### Matching an effective electron mass within crystals of three elements

Among 9 crystals of three elements, one with an effective electron mass of 0.41 mₑ (tolerance 0.01 mₑ) is wanted. Candidates are calculated singly with r2SCAN in VASP. The geometries used here were relaxed with PBE in a separate step.

For each candidate, the minimum direct gap is already known from previous calculations:

| candidate | minimum direct gap (eV) |
|---|---|
| Zn3CdO4 (Cm) | 0.72 |
| Na3Li2Cl5 (C2/m) | 6.12 |
| ZnBe3O4 (Amm2) | 4.14 |
| Ga4InN5 (R3m) | 0.86 |
| Cd5HgTe6 (P3m1) | 0.60 |
| Cd7Se2S5 (R3m) | 1.00 |
| Na2CO3 (C2/m) | 4.57 |
| Li2HCl (P4/mbm) | 3.63 |
| BiSbTe3 (C2) | 0.74 |

Previous results for crystals of three elements show minimum direct gap and effective electron mass rising together in most cases, with a larger minimum direct gap usually paired with a larger effective electron mass. This guides the selection.

1. The search begins with Na2CO3, whose effective electron mass is 0.61 mₑ.
2. The result is above the target. We move to a smaller minimum direct gap and try Li2HCl (3.63 eV), which gives 0.48 mₑ.
3. That is too high, so a crystal with a smaller minimum direct gap comes next: Ga4InN5, with a minimum direct gap of 0.86 eV. It gives 0.12 mₑ.
4. The result is below the target. We move to a larger minimum direct gap and try Cd7Se2S5 (1.00 eV), which gives 0.13 mₑ.

No untried candidate has a minimum direct gap between 1.00 eV and 3.63 eV, which is where the results and the search rule place the wanted crystal. The search therefore stops after four runs. Of all results, the one for Li2HCl came closest, at 0.48 mₑ.